This section looks for an electron affinity of 2.424 eV, to within 0.100 eV, among 12 films that contain silicon. The electron affinity of each candidate is computed separately with PBEsol in VASP 6.6.1. Values of the band gap for all candidates were available from earlier calculations and are collected below.

<table>
<tr><th>candidate</th><th>crystal structure</th><th>film</th><th>band gap (eV)</th></tr>
<tr><td>Si2Ge3Sn(100)</td><td>I-4m2</td><td>6.1 Å, H-capped</td><td>1.0</td></tr>
<tr><td>Si3Ge(100)</td><td>Pmn2_1</td><td>5.8 Å, H-capped</td><td>1.4</td></tr>
<tr><td>Si3Sn(001)</td><td>Cmcm</td><td>4.0 Å, H-capped</td><td>2.0</td></tr>
<tr><td>BeSiAs2(110)</td><td>I-42d</td><td>15.1 Å</td><td>0.3</td></tr>
<tr><td>ZnSiP2(110)</td><td>I-42d</td><td>3.8 Å</td><td>1.5</td></tr>
<tr><td>LaTaSi2O8(100)</td><td>I-4m2</td><td>6.9 Å</td><td>3.2</td></tr>
<tr><td>Al2Si2O7(001)</td><td>C2/c</td><td>8.8 Å</td><td>4.7</td></tr>
<tr><td>Si2Ge2SnC(100)</td><td>Imm2</td><td>3.6 Å</td><td>0.8</td></tr>
<tr><td>KAgSiO3(001)</td><td>C2/c</td><td>10.0 Å</td><td>2.1</td></tr>
<tr><td>Y3Si2I(11-20)</td><td>P-3m1</td><td>4.1 Å</td><td>0.4</td></tr>
<tr><td>SiN2(001)</td><td>Pa-3</td><td>8.9 Å</td><td>3.3</td></tr>
<tr><td>In2SiSnO7(010)</td><td>Cm</td><td>13.3 Å</td><td>2.0</td></tr>
</table>

Since earlier results for films that contain silicon mostly pair a larger band gap with a smaller electron affinity, the candidates are chosen accordingly.

1. Starting with In2SiSnO7(010), the result is 4.996 eV.
2. This is too high, so a crystal with a larger band gap is next: Al2Si2O7(001), with a band gap of 4.7 eV. It gives 2.207 eV.
3. This lies below the target. With its smaller band gap of 3.3 eV, SiN2(001) is calculated next and gives 2.571 eV.

The search produced no match. Its rule and the results obtained narrow the required band gap to between 3.3 eV and 4.7 eV, and no candidate still untested lies in that range. Of the crystals computed, SiN2(001) gave the closest value, 2.571 eV.